The search is among 13 yttrium-doped crystals. The target is a change in volume per atom of 2.350 %, within 0.200 %. Calculations are made singly, with PBEsol in Quantum ESPRESSO.

Earlier calculations give the following values of distance to the site's neighbours for the candidates.

| candidate | crystal structure | defect | mean distance to neighbours (Å) |
|---|---|---|---|
| Sr2ZrHfO6 | I4/m | Y-doped, cell of 30 atoms | 2.600 |
| Sr6GaN5 | P6_3/mcm | Y-doped, cell of 24 atoms | 2.295 |
| La2MnCoSi2 | P-4m2 | Y-doped, cell of 24 atoms | 2.953 |
| AlPd | CsCl type | Y-doped, cell of 32 atoms | 2.776 |
| ZrZn2 | cubic Laves | Y-doped, cell of 24 atoms | 3.099 |
| SnO2 | P4_2/mnm | Y-doped, cell of 24 atoms | 2.205 |
| SrTiO3 | cubic perovskite | Y-doped, cell of 40 atoms | 2.670 |
| ZrHf3O8 | Pmm2 | Y-doped, cell of 24 atoms | 2.243 |
| ZrO2 | P2_1/c | Y-doped, cell of 24 atoms | 2.265 |
| LaCu2 | P6/mmm | Y-doped, cell of 36 atoms | 3.037 |
| Ru | hcp | Y-doped, cell of 36 atoms | 2.761 |
| ZnO | zinc blende | Y-doped, cell of 32 atoms | 2.131 |
| HfO2 | P2_1/c | Y-doped, cell of 24 atoms | 2.260 |

The choice is guided by earlier results for yttrium-doped crystals. In these, a larger distance to the site's neighbours mostly went with a smaller change in volume per atom. First, Y-doped La2MnCoSi2 is calculated. The result is -1.330 %. The value is too low. The next candidate, Y-doped Sr6GaN5, has a smaller distance to the site's neighbours (2.295 Å). For it, -1.931 % is obtained. The result for Y-doped Sr6GaN5 moved away from the target. This goes against the rule of thumb. So the distance to the site's neighbours is not all that counts. The search is continued. The next candidate, Y-doped ZnO, has a smaller distance to the site's neighbours of 2.131 Å and gives 3.390 %. The last two results are joined by a straight line. It meets the target near a distance to the site's neighbours of 2.163 Å. So Y-doped SnO2 is taken, at 2.205 Å, and gives 3.397 %. The rule of thumb fails for Y-doped SnO2. Its result lies further from the target. The distance to the site's neighbours alone is not enough. The search proceeds. To lower the value, a candidate with a larger distance to the site's neighbours was selected. Y-doped ZrO2, with 2.265 Å, gave 2.400 %. This is the crystal that was looked for, and the search ends.